### Selection among crystals of space group I-4 that contain oxygen by elastic constant C44

Among 8 crystals of space group I-4 that contain oxygen, we seek one with an elastic constant C44 of 35.8 GPa within 1.0 GPa. The elastic constant C44 is calculated for one candidate at a time with PET-OMat-S in UPET 0.3.1. The following table gives the mean nearest-neighbour distance of the candidates, taken from previous calculations.

```
candidate  mean nearest-neighbour distance (Å)
HfV2SiO8                                 1.796
Li4VO4                                   1.856
LiZnAsO4                                 1.807
BAsO4                                    1.521
LiMnAsO4                                 1.822
VPO4                                     1.611
BPO4                                     1.485
LiFeAsO4                                 1.815
```

The choice of the next candidate is informed by earlier results for crystals of space group I-4 that contain oxygen, in which the elastic constant C44 tends to be lower where the mean nearest-neighbour distance is larger.

The initial candidate, BPO4, returns an elastic constant C44 of 81.3 GPa. This result is too high, so a crystal with a larger mean nearest-neighbour distance is chosen next: HfV2SiO8, with a mean nearest-neighbour distance of 1.796 Å. It gives 38.0 GPa. Drawing a straight line through the last two points, the target corresponds to a mean nearest-neighbour distance near 1.812 Å. Of those left, LiFeAsO4 is closest at 1.815 Å, and its result is 24.1 GPa. The result being too low, the search proceeds to LiZnAsO4, whose mean nearest-neighbour distance of 1.807 Å is smaller. It returns 36.0 GPa. Accordingly, this is the crystal in question, and the search ends here.